**Screening crystals that contain tantalum for a target density of states near the Fermi level**

The question is which of 12 crystals that contain tantalum has a density of states near the Fermi level of 0.41 states/eV per atom, within 0.03 states/eV per atom. The density of states near the Fermi level is calculated one candidate at a time with PBEsol in VASP.

Earlier calculations give the volume per atom for every candidate. The following table lists them.

\begin{tabular}{lr}
\hline
candidate & volume per atom (Å³) \\
\hline
TaMo2 (Cmcm) & 16.016 \\
Sr2TaFeO6 (P4/mmm) & 12.316 \\
Zr2Ta3C5 (C2/m) & 11.589 \\
TaVBe2P2 (P-6m2) & 11.510 \\
TaCrO4 (Cmmm) & 10.719 \\
HfTa2NbC4 (Cm) & 11.240 \\
ScTaInAs (Pmmn) & 20.338 \\
Ta3Mo (P4/mmm) & 16.990 \\
Ta2Co5Ir (Amm2) & 12.159 \\
Ta3Hg (Cu3Au type) & 17.884 \\
Ta5Ag3 (C2/m) & 17.322 \\
ZrTaSiC (R3m) & 14.729 \\
\hline
\end{tabular}

Among crystals that contain tantalum, a larger volume per atom mostly goes with a higher density of states near the Fermi level. The search uses this rule to choose the next candidate. The first candidate is TaVBe2P2. Its density of states near the Fermi level comes out as 0.80 states/eV per atom. The result exceeds the target. So we choose TaCrO4, whose volume per atom is smaller at 10.719 Å³. Its result is 0.13 states/eV per atom. A straight line through the last two results puts the target at a volume per atom of about 11.050 Å³. Of the crystals left, HfTa2NbC4 comes nearest with 11.240 Å³, and it gives 0.30 states/eV per atom. The search ends here without a match. The results so far and the search rule place the wanted crystal at a volume per atom between 11.240 Å³ and 11.510 Å³. None of the untried candidates has a volume per atom in that range. The closest result was that of HfTa2NbC4, at 0.30 states/eV per atom.